The goal is the pressure that brings the lattice parameter a of Ni3Cu3Sn2 (R3m) to 4.163 Å, within 0.002 Å. We calculate with r2SCAN in VASP 6.6.1. Runs exist only at the following settings: 0, 1.5, 3, 4.5 and 6 GPa.

Starting at 0 GPa, the calculation gives 4.210 Å. So far the result is too high. Because pressure usually shortens the lattice parameters, the next run uses 1.5 GPa and obtains 4.197 Å. A straight line through the last two runs reaches the target at about 5.4 GPa. The nearest available setting is 6 GPa, which gives 4.162 Å. With this result inside the tolerance, the search is complete.

Here, in chronological order, are all the runs covered above.

\begin{tabular}{lr}
\hline
pressure (GPa) & a (Å) \\
\hline
0 & 4.210 \\
1.5 & 4.197 \\
6 & 4.162 \\
\hline
\end{tabular}